A beginner's guide to choosing among point defects in crystals that contain mercury by change in volume per atom

Which of 10 point defects in crystals that contain mercury has a change in volume per atom of -2.804 %, within 0.100 %? We calculate the change in volume per atom with MACE-MPA-0+D3(BJ) in MACE, one candidate at a time.

The table below lists the distance to the site's neighbours of each candidate, taken from earlier calculations.

| candidate | crystal structure | defect | mean distance to neighbours (Å) |
|---|---|---|---|
| ZnHg2Te3 | C2 | Ag-doped, cell of 24 atoms | 2.73 |
| Hg5Te2Se2S | Cm | Al-doped, cell of 30 atoms | 2.49 |
| BaHgGeSe4 | Ama2 | Si-doped, cell of 28 atoms | 2.30 |
| Zn3CdHg2Te6 | P3m1 | Al-doped, cell of 36 atoms | 2.67 |
| Hg5Te3Se2 | Imm2 | 20% Al | 2.55 |
| Zn2CdHgTe2Se2 | Pm | 25% Sb | 2.98 |
| Cd4Hg2SeS5 | P3m1 | Al-doped, cell of 36 atoms | 2.37 |
| HgZnTe2 | R3m | In-doped, cell of 28 atoms | 2.86 |
| ZnHgS2 | Cm | 16.7% Al | 2.27 |
| CdHgS2 | Cm | 16.7% Cl | 2.79 |

For point defects in crystals that contain mercury, earlier results suggest that a larger distance to the site's neighbours usually goes with a larger change in volume per atom. This helps us decide which candidate to try. We start with Al-doped Hg5Te2Se2S. The calculation gives -0.914 %. To bring the value down toward the target, we try ZnHgS2 with 16.7% Al, with a smaller distance to the site's neighbours of 2.27 Å. The result is -2.850 %. This crystal matches the target closely enough, and the search is complete.